Selecting a crystal by change in volume per atom among point defects in crystals that contain selenium

Which of 12 point defects in crystals that contain selenium has a change in volume per atom of −0.448 %, within 0.070 %? The change in volume per atom is calculated with PBE+D3(BJ) in VASP 6.6.1, one candidate at a time.

The table below lists the distance to the site's neighbours of each candidate, taken from earlier calculations.

```json
[
  {"candidate": "MgAl2Se2S2", "crystal structure": "R-3m", "defect": "Cu-doped, −2.4% biaxial strain in the (0001) plane, cell of 28 atoms", "mean distance to neighbours (Å)": 2.461},
  {"candidate": "WSnSeS3", "crystal structure": "P3m1", "defect": "P-doped, cell of 24 atoms", "mean distance to neighbours (Å)": 2.454},
  {"candidate": "WMoSe4", "crystal structure": "Pmma", "defect": "P-doped, cell of 24 atoms", "mean distance to neighbours (Å)": 2.406},
  {"candidate": "Al3Tl3TeSe5", "crystal structure": "Cm", "defect": "Ge-doped, cell of 36 atoms", "mean distance to neighbours (Å)": 2.710},
  {"candidate": "Sn5Se6S4", "crystal structure": "P-3m1", "defect": "25% P", "mean distance to neighbours (Å)": 2.540},
  {"candidate": "Pt4Te3Se3S2", "crystal structure": "P3m1", "defect": "25% Cl", "mean distance to neighbours (Å)": 2.674},
  {"candidate": "ZrHfSeS3", "crystal structure": "Pm", "defect": "Cl-doped, cell of 24 atoms", "mean distance to neighbours (Å)": 2.689},
  {"candidate": "TaMoSe2S2", "crystal structure": "P-6m2", "defect": "Nb-doped, cell of 24 atoms", "mean distance to neighbours (Å)": 2.467},
  {"candidate": "WMoTeSe3", "crystal structure": "P3m1", "defect": "V-doped, cell of 24 atoms", "mean distance to neighbours (Å)": 2.489},
  {"candidate": "HfSe2", "crystal structure": "CdI2 type", "defect": "Sb-doped, −3% biaxial strain in the (0001) plane, cell of 27 atoms", "mean distance to neighbours (Å)": 2.895},
  {"candidate": "TaWTe2Se2", "crystal structure": "P3m1", "defect": "P-doped, cell of 24 atoms", "mean distance to neighbours (Å)": 2.451},
  {"candidate": "W4Se7S", "crystal structure": "P3m1", "defect": "Mo-doped, cell of 36 atoms", "mean distance to neighbours (Å)": 2.481}
]
```

Guiding the choice here is a trend from earlier results for point defects in crystals that contain selenium, in which a larger distance to the site's neighbours mostly comes with a larger change in volume per atom.

1. First, Mo-doped W4Se7S is calculated, giving −0.029 %.
2. P-doped WMoSe4 follows, as its distance to the site's neighbours of 2.406 Å is smaller and the last result was too high. The result is −1.475 %.
3. A straight line through the last two results puts the target at a distance to the site's neighbours of about 2.459 Å. Of those left, Cu-doped MgAl2Se2S2 comes nearest (2.461 Å), and it gives −0.422 %.

With the target of −0.448 % met within the tolerance, this crystal is the one that was looked for.